### Finding the biaxial strain in the (001) plane that gives KLiAu2S2 (Amm2) a target density

The question is at which biaxial strain in the (001) plane the density of KLiAu2S2 (Amm2) reaches 5.292 g/cm³, within 0.007 g/cm³. I answered it with PBE calculations in the unnamed plane-wave code. Keep in mind that I can only compute at -0.8, 0, +0.8 and +1.6 %.

I started at 0 % and got 5.242 g/cm³.

The current value is too low. I went to -0.8 % because stretching a crystal usually lowers its density, and that run returned 5.291 g/cm³.

This is close enough to 5.292 g/cm³, so no further runs were needed.